The exercise asked which of 10 crystals of space group Imm2 had a bulk modulus of 57.10 GPa, within 10.00 GPa. The bulk modulus was calculated with MACE-MPA-0 in MACE, one candidate at a time.

The volume per atom of each candidate was already known from earlier calculations and is listed below.

```
candidate,volume per atom (Å³)
Ga3In2Sb5,32.20
Mg2GeH2O5,12.81
CoIrRu,13.20
SiGe2SnO8,9.96
Hf3MoN2,14.78
In4AgAu3O8,15.58
Zn2HgSe2S,24.72
FeCoPt,13.16
MnCrS2,16.13
TiTaNbC3,10.91
```

For crystals of space group Imm2, earlier results indicated that a larger volume per atom mostly went with a lower bulk modulus. We used this to choose among the candidates.

The first candidate was FeCoPt, whose bulk modulus came out as 201.77 GPa. The last value exceeded the target, so Zn2HgSe2S, with its larger volume per atom of 24.72 Å³, was calculated next, giving 53.64 GPa. The value was close enough to 57.10 GPa, and the search stopped with this crystal.